# Screening crystals of space group Cm for a target density

The question was which of these 13 crystals of space group Cm has a density of 3.911 g/cm³, give or take 0.200 g/cm³. I ran the candidates one by one with GFN1-xTB in tblite 0.8.0.

The table lists the mean atomic mass of each candidate. These values were known beforehand.

| candidate | mean atomic mass (u) |
|---|---|
| B6As2PN3 | 24.0 |
| Al5Ga3As8 | 59.0 |
| TaW3S8 | 82.4 |
| In4SbAs2P | 95.2 |
| AlGa3In2AsP5 | 58.0 |
| Ge7SnC4 | 56.3 |
| Al4GaSbP4 | 42.3 |
| Al2In2BP5 | 44.9 |
| W3SeS5 | 87.9 |
| Si4Ge2SnC | 48.5 |
| B8PN7 | 13.5 |
| Si3Ge7 | 59.3 |
| Al5GaSbP5 | 40.1 |

I chose by mean atomic mass. In earlier results for crystals of space group Cm, crystals with a higher mean atomic mass mostly have a higher density.

1. I started with Ge7SnC4, which gave 5.648 g/cm³.
2. That is too high, so I picked a crystal with a lower mean atomic mass: Al5GaSbP5, at 40.1 u. It gave 3.016 g/cm³.
3. A linear estimate from the last two results points to a mean atomic mass near 45.6 u. The closest remaining candidate is Al2In2BP5 (44.9 u). The result was 3.541 g/cm³.
4. That is too low, so I picked a crystal with a higher mean atomic mass: Si4Ge2SnC, at 48.5 u. It gave 3.959 g/cm³.

That matches 3.911 g/cm³ within the tolerance. This is the one. It took four runs.